The aim here is to find, among 9 crystals of space group P3m1 that contain sulfur, one with an elastic constant C33 of 71.3 GPa to within 2.0 GPa. Each candidate gets its own MACE-MPA-0 calculation in MACE 0.3.16, one after the other.

The table below collects the volume per atom of each candidate, taken from earlier calculations.

| candidate | volume per atom (Å³) |
|---|---|
| Cu4SeS3 | 18.76 |
| Zn2Hg2SeS3 | 24.45 |
| Cu4Te2SeS | 22.45 |
| Mg2Cd2TeS3 | 27.03 |
| Mg3HgTe2SeS | 30.49 |
| Be2CdHgS4 | 20.10 |
| Mg2Cd4Se3S3 | 27.23 |
| LaGd3S6 | 24.94 |
| Zn6TeSe2S3 | 22.82 |

For crystals of space group P3m1 that contain sulfur, past results suggest that a lower elastic constant C33 usually comes with a larger volume per atom. We pick candidates with that in mind. Our first calculation, for Cu4Te2SeS, gives 87.8 GPa. The value is too high, so we went for LaGd3S6, which has a larger volume per atom of 24.94 Å³. It gives 70.5 GPa. This is the one we were looking for, found after two runs.